Which share of O replaced by N gives Y2O3 (P-3m1) the wanted gap between filled and empty levels

The gap between filled and empty levels of Y2O3 (P-3m1) is to be brought to 0.324 eV (tolerance 0.200 eV) by varying the share of O replaced by N. Each run uses r2SCAN in VASP 6.6.1. The calculations can be done at 0, 5.56, 11.11 and 16.67 % and at no other settings.

The first calculation, at 5.56 %, yields 1.029 eV. Result too high, direction unknown from one point. Run at 0 % gives 4.688 eV.

Moving the other way, to 16.67 %, gives 0.259 eV. That meets the target: at 16.67 %, 0.259 eV, after three runs. For exactly 0.324 eV, interpolation gives about 15.73 %.